# Volume per atom of TiNi2PtSi4 (Pm) as a function of pressure

Runs with LDA in SIESTA 5.4.2 are used to find the pressure at which TiNi2PtSi4 (Pm) reaches a volume per atom of 12.612 Å³. A deviation of up to 0.070 Å³ is accepted. Runs are possible only at 0, 5, 10 and 15 GPa.

The search begins with a run at 0 GPa, which gives 13.234 Å³.
The current value is too high. The next setting follows from physics, because pressure lowers the volume per atom. We choose 10 GPa. It yields 12.471 Å³.
The target is bracketed by the runs at 0 GPa and 10 GPa. We run at 5 GPa in between and get 12.836 Å³.
The search ends without a match. Settings 5 GPa and 10 GPa are neighbours, and 12.612 Å³ falls between their results. Neither lies within the tolerance. Closest is 10 GPa, which gives 12.471 Å³. Interpolating between the two results gives about 8.1 GPa.